Finding a crystal with a target substitution energy among zinc-doped crystals

Using the unnamed code at the r2SCAN level, I search 15 zinc-doped crystals for a substitution energy of 0.521 eV, with a tolerance of 0.100 eV, calculating one candidate at a time.

From earlier calculations, I have the following values of distance to the site's neighbours for the candidates.

\begin{tabular}{lrrr}
\hline
candidate & crystal structure & defect & mean distance to neighbours (Å) \\
\hline
AlGa8Ni6 & R-3 & Zn-doped, cell of 30 atoms & 2.4372 \\
Ge3N4 & P6\_3/m & Zn-doped, cell of 42 atoms & 1.9367 \\
MgGa2O4 & Imma & Zn-doped, cell of 56 atoms & 1.9541 \\
Li7Mg & P-6m2 & Zn-doped, cell of 48 atoms & 2.9435 \\
GaCuSiSe4 & I-4 & Zn-doped, cell of 35 atoms & 2.4476 \\
AlPt2 & Pnma & Zn-doped, cell of 24 atoms & 2.6902 \\
Ge & P4\_32\_12 & Zn-doped, cell of 48 atoms & 2.4995 \\
YGa3Pt & I-4m2 & Zn-doped, cell of 25 atoms & 2.4908 \\
Al2O3 & Pbcn & Zn-doped, cell of 40 atoms & 2.0424 \\
CaPd5Se & P4/mmm & Zn-doped, cell of 28 atoms & 2.7994 \\
CdCu2SnTe2Se2 & Fmm2 & Zn-doped, cell of 32 atoms & 2.5789 \\
TiAu & P4/nmm & Zn-doped, cell of 32 atoms & 2.9646 \\
Ga4InCu3O8 & Pmm2 & Zn-doped, cell of 32 atoms & 2.0827 \\
Cu2O & Pn-3m & Zn-doped, cell of 48 atoms & 1.9217 \\
GaIn & CsCl type & Zn-doped, cell of 32 atoms & 3.0084 \\
\hline
\end{tabular}

Earlier results for zinc-doped crystals show that those with a larger distance to the site's neighbours mostly have a lower substitution energy. I use this trend to guide the choice of the next candidate. I start with Zn-doped Ge3N4, whose substitution energy comes out as 3.438 eV. The value lies above the target, so I select Zn-doped CdCu2SnTe2Se2, with a larger distance to the site's neighbours of 2.5789 Å. I find -0.248 eV. A linear estimate from the last two points gives a distance to the site's neighbours of about 2.4449 Å. I therefore calculate Zn-doped GaCuSiSe4, with 2.4476 Å the closest remaining, and get 0.589 eV. Zn-doped GaCuSiSe4 meets the target with 0.589 eV, reached after three runs.